**Crystals that contain antimony: screening for a target transverse speed of sound**

This report follows a search among 13 crystals that contain antimony. The target is a transverse speed of sound of 2.38 km/s within 0.07 km/s, and we calculate each candidate with MACE-MPA-0 in MACE. For each candidate, the mean nearest-neighbour distance is already known from earlier calculations:

```
candidate,structure,mean nearest-neighbour distance (Å)
Na3SbO4,P-43n,2.09
Cu3Au3Sn5Sb,P3m1,2.71
Na4Mg4Sb3P,Cm,2.80
Ni12Sn3Sb,Pmm2,2.56
In4SbAs2P,I-4,2.65
Mg3Si2GeSb6,P31m,2.65
Re3MoSb2S4,Pm,2.44
Al5SbAs4,R3m,2.49
B6Sb5As,Cm,2.23
In3SbN2,Imm2,2.32
Bi2SbTe2S,P-3m1,3.06
CaIn2SbP,P6_3mc,2.82
AlGaSbP,Pmm2,2.47
```

The search relies on earlier results for crystals that contain antimony, in which a larger mean nearest-neighbour distance mostly comes with a lower transverse speed of sound.

We start with Al5SbAs4, which gives 2.89 km/s. The result is too high, so we move to a crystal with a larger mean nearest-neighbour distance: Cu3Au3Sn5Sb, with 2.71 Å. It gives 1.35 km/s. By linear estimate from the last two results, the target lies near a mean nearest-neighbour distance of 2.56 Å. The closest remaining candidate, Ni12Sn3Sb at 2.56 Å, gives 2.38 km/s. This crystal meets the criterion, and the search closes.